The question is which biaxial strain in the (001) plane gives CaMgSi2O6 (C2/c) a minimum direct gap of 4.83 eV, to within 0.02 eV. I answered it with PBEsol calculations in VASP. Runs are only available at -2, -1, 0, +1 and +2 %.

A first run at 0 % gives 5.04 eV.

Too high. With one point the direction is unclear, so a second run at −2 % gives 5.21 eV.

Drawing a straight line through the last two results gives about +2.5 %. At +2 %, the closest setting, the result is 4.84 eV.

That meets the target of 4.83 eV within the tolerance, so no further runs are needed.